LuOs2Si2 (I4/mmm): volume per atom controlled by biaxial strain in the (100) plane

We sought the biaxial strain in the (100) plane at which the volume per atom of LuOs2Si2 (I4/mmm) reaches 16.099 Å³ within 0.060 Å³, using r2SCAN calculations in VASP 6.6.1. Calculations are available only at the following settings: -3, -1.5, 0, +1.5 and +3 %.

The first run, at 0 %, gives 16.337 Å³. Because stretching a crystal usually gives it more volume, a value that is too high indicates on which side the target lies. The next run was therefore made at -1.5 % and yielded 16.070 Å³. This agrees with the target of 16.099 Å³ within the tolerance, and the search ends after two runs. The exact target of 16.099 Å³ corresponds, by interpolation between the runs, to about -1.34 %.